A target density of states near the Fermi level among films that contain titanium

Calculations with PBE in VASP are run on one candidate at a time to find which of 11 films that contain titanium has a density of states near the Fermi level of 0.42 states/eV per atom, within 0.03 states/eV per atom. Earlier calculations give the following mean nearest-neighbour distance for each candidate.

```
candidate          crystal structure                    film  mean nearest-neighbour distance (Å)
HfTiCN(110)                   P4/mmm                   4.5 Å                               2.1405
TiAl2(001)                  I4_1/amd                   6.0 Å                               2.7438
Ti2Al3Co5Cu5(100)                  –  7 Å, Ti at the surface                               2.4227
LiTiO2(110)                   P4/mmm                   4.2 Å                               1.9882
TiW2(100)                       Fmmm                   9.5 Å                               2.6231
Ti2Cd(110)                    I4/mmm                   6.1 Å                               2.8117
TiTa2NbSi4(100)                    –  7 Å, Nb at the surface                               2.5818
TiAl3Ni2(10-10)                P-3m1                   7.2 Å                               2.4569
Ti5C2N3(010)                    Immm                   4.3 Å                               2.0688
Zr2TiN3(10-10)                 P-3m1                   8.3 Å                               2.0976
TiCoCu2(110)                    Pmmm                   6.5 Å                               2.4113
```

Earlier results for films that contain titanium show that those with a larger mean nearest-neighbour distance mostly have a higher density of states near the Fermi level, which guides the choice.

The first candidate is Ti2Cd(110), with a density of states near the Fermi level of 1.84 states/eV per atom. Above target. Next is LiTiO2(110), whose mean nearest-neighbour distance is smaller, at 1.9882 Å. It returns 0.36 states/eV per atom. A linear estimate from the last two results places the target near a mean nearest-neighbour distance of 2.0216 Å. The closest remaining candidate is Ti5C2N3(010), at 2.0688 Å, which gives 0.42 states/eV per atom. Close enough to 0.42 states/eV per atom, so this crystal is the one looked for.